This search looks for the biaxial strain in the (001) plane at which the band gap of Sc5GaN6 (C2/m) hits 0.706 eV to within 0.007 eV, using SCAN as implemented in VASP. The crystal structures were relaxed beforehand with HSE06, not with the method used for these values. Runs are possible only at 0, +1, +2 and +3 %.

At 0 % the result is 0.839 eV. Because the first run already used an extreme setting and its value was too high, the search can only move in one direction. We tried +2 % next, which gives 0.753 eV.

A straight line through the last two runs reaches the target at about +3.1 %. The nearest setting we can use is +3 %, and it gives 0.706 eV. That is within the tolerance, so the search ends here.